Among 10 crystals that contain zinc, a minimum direct gap of 3.3 eV (tolerance 0.1 eV) is sought. Each candidate is calculated in turn with rSCAN using VASP. Before these calculations, all structures were relaxed with r2SCAN.

The table below lists the mean atomic mass already known for each candidate.

| candidate | structure | mean atomic mass (u) |
|---|---|---|
| MgZr2ZnO6 | Cm | 36.81 |
| Mg5Zn2O7 | Immm | 26.02 |
| Zn2BeS3 | P3m1 | 39.33 |
| ZnCdSi4O10 | Amm2 | 28.13 |
| ZnCd3PbTe4Se | C222 | 119.92 |
| Mg2Zn3CdO6 | Cm | 37.76 |
| MgHf2ZnO6 | R3 | 54.27 |
| ScZn2Se3F | P-6m2 | 61.66 |
| Mg3Zn2Cd3S8 | Pm | 49.84 |
| ZnCdGe4O10 | Amm2 | 39.27 |

In earlier results for crystals that contain zinc, the minimum direct gap is mostly smaller when the mean atomic mass is higher. This is used to choose the next candidate.

The search starts with ZnCdGe4O10, which gives 2.5 eV. Too low. The next choice is ZnCdSi4O10, whose mean atomic mass is lower at 28.13 u. It yields 4.0 eV. From the last two points, a linear estimate points to a mean atomic mass of roughly 33.33 u. MgZr2ZnO6, with 36.81 u, is the nearest candidate left. Its result is 3.3 eV. This is the crystal sought, and the search ends.